## Young's modulus across crystals of two elements: a targeted search

Among 12 crystals of two elements, one is sought whose Young's modulus lies within 9.0 GPa of 255.0 GPa. Each candidate is calculated in turn with MACE-MPA-0+D3(BJ) in MACE. The mean nearest-neighbour distance of each candidate is known from earlier calculations and is listed below.

| candidate | mean nearest-neighbour distance (Å) |
|---|---|
| CdSe (zinc blende) | 2.66 |
| NaN3 (R-3m) | 1.53 |
| MgS (rock salt) | 2.57 |
| AgCl (wurtzite) | 2.58 |
| ZnSe (zinc blende) | 2.46 |
| AlSe (R3m) | 2.44 |
| BN (wurtzite) | 1.55 |
| CdI2 (P4_2/nmc) | 2.81 |
| ZnSe (P4/nmm) | 2.52 |
| KF (rock salt) | 2.68 |
| HgSe (wurtzite) | 2.68 |
| SiS2 (P4_2/nmc) | 2.15 |

Within crystals of two elements, the mean nearest-neighbour distance and the Young's modulus have so far tended to move in opposite directions, those with a larger mean nearest-neighbour distance mostly having a lower Young's modulus. This informs the selection.

The first candidate is ZnSe (P4/nmm), and its Young's modulus comes out at 39.1 GPa.

This is too low, so a crystal with a smaller mean nearest-neighbour distance is taken next: SiS2, with 2.15 Å. It gives 46.5 GPa.

Since the value lies below the target, BN is chosen for its smaller mean nearest-neighbour distance of 1.55 Å. Its result is 788.1 GPa.

Search concluded without a match. On the results so far and the selection rule, the sought crystal should have a mean nearest-neighbour distance between 1.55 Å and 2.15 Å, yet none of the remaining candidates falls within that interval. The closest value obtained was that of SiS2, at 46.5 GPa.